We sought the share of In replaced by Sc at which the mean nearest-neighbour distance of GaIn3O6 (R3) reaches 2.033 Å, within 0.003 Å, using MACE-MPA-0 calculations in MACE. The accessible settings are restricted to 0, 33.3, 66.7 and 100 %.

A first calculation at 33.3 % yielded 2.051 Å. Since one run alone gives no direction and the value was too high, a second run followed at 66.7 %. It yielded 2.041 Å. A linear estimate from the last two runs places the target near 93 %. We used the nearest available setting, 100 %, and obtained 2.028 Å. The search ends without a suitable setting. The neighbouring settings 66.7 % and 100 % bracket the target of 2.033 Å. Both results lie outside the tolerance. The nearer result is 2.028 Å, obtained at 100 %. Linear interpolation places the target at about 87 %.